This search looks for the biaxial strain in the (0001) plane at which the density of YSc2InN4 (R3m) comes to 6.088 g/cm³, within 0.020 g/cm³, using MACE-MPA-0+D3(BJ) in MACE. The search is limited to the settings -3.6, -2.4, -1.2 and 0 %.

We start at 0 % and obtain 5.871 g/cm³. Because stretching a crystal usually lowers its density, a result that is too low points to -1.2 % as the next setting. That run gives 5.973 g/cm³. A straight line through the two latest results meets the target near -2.6 %, so the next run uses -2.4 % and returns 6.078 g/cm³. With the result inside the tolerance around the target of 6.088 g/cm³, the search finishes after three runs.